Pressure as a control on the mean nearest-neighbour distance of YGaIn2N4 (Pm)

The aim here is to find the pressure at which YGaIn2N4 (Pm) attains a mean nearest-neighbour distance of 2.0531 Å, to within 0.0010 Å. The mean nearest-neighbour distance is computed with PBEsol in Quantum ESPRESSO. No settings other than 0, 1.5, 3 and 6 GPa were considered in the runs.

At 1.5 GPa, the initial run returns 2.0601 Å. The current value is too high, and the physics offers a clear guide here: pressure usually brings the atoms closer together. Following this, the search turns to 6 GPa, where the value is 2.0400 Å. A linear estimate from the last two results places the target near 3.1 GPa. We therefore run at 3 GPa, the closest available setting, and obtain 2.0531 Å. The value falls within the tolerance, and the search stops here, having used three runs.